Candidates among crystals of the NiAs type for a chosen shear modulus

Among 11 crystals of the NiAs type, one with a shear modulus of 196.33 GPa (tolerance 7.00 GPa) is sought. The shear modulus is calculated candidate by candidate using PET-MAD-S 1.6 in UPET. Previously calculated values of the mean nearest-neighbour distance are as follows for each candidate.

| candidate | mean nearest-neighbour distance (Å) |
|---|---|
| AlP | 2.5218 |
| LaBi | 3.3603 |
| HfC | 2.3691 |
| TaN | 2.2088 |
| SiC | 2.0271 |
| NbP | 2.5426 |
| NaBr | 3.0105 |
| ZnCu | 2.5714 |
| CdTe | 3.0575 |
| NbC | 2.2569 |
| MoN | 2.1696 |

Among crystals of the NiAs type, a larger mean nearest-neighbour distance has mostly gone with a lower shear modulus in earlier results. The search uses this to pick the next candidate.

The first candidate is NbP, with a shear modulus of 112.44 GPa. The value is below the target. The next candidate has a smaller mean nearest-neighbour distance: SiC, at 2.0271 Å, which gives 191.47 GPa. That matches the target of 196.33 GPa, and the search stops after two runs.